### Density across crystals that contain cobalt: looking for a match

I am searching 11 crystals that contain cobalt for a density of 10.780 g/cm³, within 0.200 g/cm³, calculating one candidate at a time with r2SCAN in VASP 6.6.1. I list the known mean atomic mass of every candidate here:

```json
[
  {"candidate": "CoH", "structure": "rock salt", "mean atomic mass (u)": 29.97},
  {"candidate": "HfCo6Si3Ge3", "structure": "P-6m2", "mean atomic mass (u)": 64.17},
  {"candidate": "CoSi2", "structure": "fluorite", "mean atomic mass (u)": 38.37},
  {"candidate": "CoNiSi", "structure": "P6_3/mmc", "mean atomic mass (u)": 48.57},
  {"candidate": "Co2IrSi6", "structure": "P-3m1", "mean atomic mass (u)": 53.18},
  {"candidate": "CrCo2Ge", "structure": "Heusler", "mean atomic mass (u)": 60.62},
  {"candidate": "FeCoNi2", "structure": "P4mm", "mean atomic mass (u)": 58.04},
  {"candidate": "Co2Cu2AgAuSn2", "structure": "Pmmm", "mean atomic mass (u)": 98.40},
  {"candidate": "CoIrRuSi6", "structure": "Imm2", "mean atomic mass (u)": 57.86},
  {"candidate": "CoRh", "structure": "P-3m1", "mean atomic mass (u)": 80.92},
  {"candidate": "CoPdAsP", "structure": "Pmm2", "mean atomic mass (u)": 67.81}
]
```

I go by a trend among crystals that contain cobalt: a higher mean atomic mass usually comes with a higher density.

For Co2IrSi6, the first candidate, the result is 6.596 g/cm³. That falls short, so I went to a higher mean atomic mass with Co2Cu2AgAuSn2 (98.40 u): 11.033 g/cm³. Above target. Next candidate: CoPdAsP, mean atomic mass 67.81 u, which is lower. It gives 7.764 g/cm³. To bring the value up I chose CoRh, whose mean atomic mass of 80.92 u is higher. Its result is 10.707 g/cm³. This is within tolerance, so the search ends here after four runs.